Here the search runs over crystals, not settings: 11 crystals that contain yttrium, each calculated in turn with PET-MAD-S 1.6 in UPET, until one has an elastic constant C44 of 135.3 GPa within 5.0 GPa.

Each candidate's formation energy is known from earlier calculations and is shown below.

```
candidate     structure  formation energy (eV/atom)
YSi2             P6/mmm                       −0.56
LaYSi            I4/mmm                       −0.64
Y2Sc3N5          I4/mmm                       −2.06
YZnAgP2            P3m1                       −0.82
YSc2In2N5           R3m                       −1.25
Y2PCl3           P4/mmm                       −2.11
YInN2            P4/mmm                       −0.96
YScAl2N4            R3m                       −1.61
Y4GaN5             R-3m                       −1.59
YCdPd      half-Heusler                       −0.56
YGaAg2H8            I-4                        0.02
```

In earlier results for crystals that contain yttrium, the elastic constant C44 mostly falls as the formation energy rises, so a higher formation energy points to a lower elastic constant C44. This guides our choice. Candidate one is YScAl2N4, and its elastic constant C44 is 144.5 GPa. To come down, we choose YSc2In2N5, whose formation energy is higher, at −1.25 eV/atom. Its result is 89.7 GPa. A straight line through the last two results puts the target at a formation energy of about −1.55 eV/atom. Of the crystals left, Y4GaN5 (−1.59 eV/atom) comes nearest, and it gives 91.8 GPa. Here the search finds nothing. Going by the results and by the rule that guided the search, the formation energy of the wanted crystal should lie between −1.61 eV/atom and −1.59 eV/atom. No untried candidate has a formation energy in that range. Of all results, the one for YScAl2N4 came closest, at 144.5 GPa.